Among 11 crystals of space group R3m, the one with a maximum zone-centre phonon frequency without LO shift of 285.78 cm⁻¹, within 8.00 cm⁻¹, was sought by calculating one candidate after another with PBE+D3(BJ) in VASP. The table below lists the bulk modulus of each candidate, as known from earlier calculations.

```
candidate  bulk modulus (GPa)
NiICl                      27
SbAsTeSe2                  44
AsPTe2Se                   45
CdSnS2                     26
InS                        30
MgSiN2                    161
BiAsTeSe2                  43
MoTeS                      60
ReTeS                      54
MoSe2                      56
ScBiTe2S                   45
```

Among crystals of space group R3m, a higher bulk modulus has mostly gone along with a higher maximum zone-centre phonon frequency without LO shift in earlier results, which served as a guide in this search. The first candidate is ReTeS, whose maximum zone-centre phonon frequency without LO shift comes out as 379.29 cm⁻¹. To bring the value down, the search moves to a lower bulk modulus and takes BiAsTeSe2 (43 GPa), which gives 197.90 cm⁻¹. The value is too low, which points to a crystal with a higher bulk modulus, and AsPTe2Se, whose bulk modulus is 45 GPa, yields 292.54 cm⁻¹. This is the crystal that was sought, and the search ends here.